Which of the 11 crystals that contain boron has an elastic constant C33 of 344 GPa, to within 7 GPa? The elastic constant C33 is calculated for one candidate at a time with PET-OMAD-S in UPET. The candidates and their formation energy, as found in earlier calculations, are as follows.

\begin{tabular}{lrr}
\hline
candidate & structure & formation energy (eV/atom) \\
\hline
AlBSbN & R3m & -0.278 \\
Al2B2Sb3As & R3m & 0.311 \\
Y3ZrB8 & P6/mmm & -0.737 \\
Ga3InB2As6 & P3m1 & 0.032 \\
GaBN2 & R3m & -0.593 \\
HfNb3B8 & P6/mmm & -0.859 \\
B4Sb2AsP & R3m & 0.170 \\
B5SbAs2P2 & R3m & -0.037 \\
B3SbAsP & P3m1 & 0.064 \\
Al6GaBP8 & P-42m & -0.459 \\
Ta3SiB2 & P-3m1 & -0.491 \\
\hline
\end{tabular}

The search draws on a trend seen in earlier results for crystals that contain boron, where a higher formation energy mostly comes with a lower elastic constant C33.

First, B3SbAsP is calculated, giving 297 GPa.

The last result is short of the target, so the search moves to Ga3InB2As6, which has a lower formation energy (0.032 eV/atom). It returns 184 GPa.

This goes against expectation: Ga3InB2As6 brings the value further from the target, so factors other than the formation energy play a part. The search proceeds. Since the value is too low, Al6GaBP8 is tried next because of its lower formation energy of -0.459 eV/atom. Its result is 134 GPa.

The result for Al6GaBP8 moved away from the target, contrary to the rule of thumb, so the formation energy does not determine the outcome on its own. The search continues. As the value falls short of the target, a crystal with a lower formation energy is chosen next. This is HfNb3B8, at -0.859 eV/atom, and the result is 342 GPa.

With this result inside the tolerance, the crystal sought has been found.